I looked for a crystal among 14 crystals of two elements whose maximum instantaneous d-shell moment is 1.698 μB, allowing 0.040 μB either way, using PBEsol+DMFT in w2dynamics on one candidate at a time. I used structures relaxed with PBEsol as input for these calculations. The DMFT results are for the paramagnetic state at 600 K. Below is the maximum lasting d-shell moment of each candidate, taken from earlier calculations.

| candidate | max. lasting moment of a d shell (μB) |
|---|---|
| RuSn (P6/mmm) | 0.37 |
| Fe2S3 (R-3c) | 0.18 |
| CoPd5 (C2/m) | 1.92 |
| CoCu (Amm2) | 1.11 |
| Nb2C (CdI2 type) | 0.09 |
| Co3As (Pm-3n) | 0.74 |
| VSi2 (Fddd) | 0.18 |
| CoO (rock salt) | 2.86 |
| Cr5Co (Cmmm) | 0.85 |
| NiTe (NiAs type) | 0.09 |
| VAl3 (I4/mmm) | 0.17 |
| GaFe3 (P6_3/mmc) | 1.48 |
| NiSe2 (Pa-3) | 0.18 |
| CoW (CsCl type) | 0.70 |

Earlier results for crystals of two elements show that those with a larger maximum lasting d-shell moment mostly have a larger maximum instantaneous d-shell moment. I use this to guide the choice.

1. For NiSe2, the first candidate, I get 1.074 μB.
2. The value falls short, so the next candidate is CoCu, with the larger maximum lasting d-shell moment of 1.11 μB. I get 1.659 μB.

So this is the one, found after two runs.